Calculations with PET-MAD-S 1.6 in UPET 0.3.1, done for one candidate at a time, are used to find which of 8 crystals of space group P4/mbm that contain gallium has a mean nearest-neighbour distance of 2.706 Å, within 0.005 Å. The following table lists the known mean atomic mass of every candidate.

```
candidate  mean atomic mass (u)
Ta3Ga2                   136.46
LiSc2Ga2                  47.26
Ga2TeSe                   86.50
Ga5Mo2                    77.22
Zr3Ga2                    82.62
Ga5W2                    102.33
Nb3Ga2                    83.63
V2Ga5                     64.36
```

Guiding the choice is a trend seen in earlier results for crystals of space group P4/mbm that contain gallium: a higher mean atomic mass mostly goes with a smaller mean nearest-neighbour distance.

For Ga5Mo2, the first candidate, the result is 2.664 Å. Since the result is too low, the next candidate has a lower mean atomic mass. V2Ga5, with 64.36 u, gives 2.603 Å. With V2Ga5, the result moved away from the target, so factors other than the mean atomic mass play a part. The search goes on. With the value below the target, LiSc2Ga2 is tried next for its lower mean atomic mass of 47.26 u. The result is 2.708 Å. That is close enough to 2.706 Å, so the search stops after three runs.